The objective was a minimum direct gap of 1.8 eV, within 0.3 eV, from one of 10 elemental crystals. Candidates were calculated one after another in VASP 6.6.1 with rev-vdW-DF2.

From earlier calculations, the mean nearest-neighbour distance was available for every candidate:

| candidate | structure | mean nearest-neighbour distance (Å) |
|---|---|---|
| H | P6_3/mmc | 0.751 |
| C | diamond | 1.545 |
| Si | P6_3/mmc | 2.357 |
| N | P4_2/mnm | 1.111 |
| N | P6_3/mmc | 1.111 |
| Se | P2_1/c | 2.377 |
| Si | diamond | 2.362 |
| O | Cmcm | 1.232 |
| Se | C222_1 | 2.306 |
| H | Cmce | 0.751 |

The choice was guided by earlier results for elemental crystals, among which a larger mean nearest-neighbour distance mostly went with a smaller minimum direct gap.

The first candidate was N (P6_3/mmc), with a minimum direct gap of 6.9 eV.

The value was above the target. Se (C222_1) followed, with a larger mean nearest-neighbour distance of 2.306 Å, and yielded 1.3 eV.

Since the value fell short of the target, C was chosen for its smaller mean nearest-neighbour distance of 1.545 Å. The result was 5.6 eV.

The search ended without a match. Based on the results so far and the rule that guided the search, the wanted crystal was expected to have a mean nearest-neighbour distance between 1.545 Å and 2.306 Å, but none of the untried candidates fell in that range. The closest result was that of Se (C222_1), at 1.3 eV.